I want the pressure at which Hf3TiO8 (Pmmm) has a lattice parameter c of 7.028 Å, to within 0.002 Å. The runs are rev-vdW-DF2 calculations in CP2K. Runs are possible at 0, 1.5, 3 and 4.5 GPa only, so I have to work with those points.

I start at 0 GPa, which gives 7.037 Å. Pressure usually shortens the lattice parameters. With the current value too high, that points me to 3 GPa, and the run there gives 7.014 Å. A straight line through the last two runs reaches the target at about 1.2 GPa. The nearest available setting is 1.5 GPa, which gives 7.027 Å. That is within the tolerance, so I stop here after three runs.